## Finding the pressure that gives AlB6N7 (Fmm2) a chosen lattice parameter c

For AlB6N7 (Fmm2), we look for the pressure at which the lattice parameter c comes to 4.4233 Å, within 0.0010 Å. Each run is a calculation with r2SCAN+D3(BJ) in VASP. Calculations are available only at the following settings: 0, 1, 2 and 4 GPa.

A first run at 0 GPa yields 4.4468 Å. The value so far is too high. Since pressure usually shortens the lattice parameters, the next setting should lie on the side this indicates, so we try 2 GPa. It gives 4.4348 Å. A linear estimate from the last two runs puts the target at about 3.9 GPa. The nearest setting we can use is 4 GPa, and it gives 4.4238 Å. The search therefore ends after three runs, since the result is within the tolerance.